## Which of the crystals of space group Pm-3n reaches the wanted density

Using VASP with LAK, the workflow calculates the density of 12 crystals of space group Pm-3n one by one until it finds a value of 6.186 g/cm³, within 0.400 g/cm³. Already known for every candidate, the mean atomic mass is given in the following table.

| candidate | mean atomic mass (u) |
|---|---|
| V3Sb | 69 |
| Re3Sn | 169 |
| Nb3Sn | 99 |
| V3Ir | 86 |
| Ta3Si | 143 |
| Re3Si | 147 |
| Cr3Si | 46 |
| Ti3Ag | 63 |
| Mo3Ge | 90 |
| Ti3Sb | 66 |
| Nb3Pb | 121 |
| Ti3Au | 85 |

Earlier results for crystals of space group Pm-3n indicate that a higher mean atomic mass mostly goes with a higher density, and the workflow uses this to choose among the candidates. For Re3Sn, the first crystal calculated, the density is 17.140 g/cm³. Since the result lies above the target, a crystal with a lower mean atomic mass is taken next: Ti3Ag, at 63 u, which gives 5.931 g/cm³. Since the result lies within the tolerance around the target of 6.186 g/cm³, this crystal is the one sought, and the search is complete.